## Finding the pressure at which WO3 (ReO3 type) has the desired mean nearest-neighbour distance

At what pressure does the mean nearest-neighbour distance of WO3 (ReO3 type) reach 1.899 Å, within 0.002 Å? This is determined by calculations with PBEsol in ABINIT. Runs may be made at 0, 5, 10 and 20 GPa. No other settings are possible.

The search begins at 5 GPa, with a result of 1.886 Å. The value obtained is too low. Physically, pressure usually brings the atoms closer together. The search accordingly proceeds to 0 GPa, with a result of 1.898 Å. The result lies within the tolerance of the target value, so the search is complete after two runs.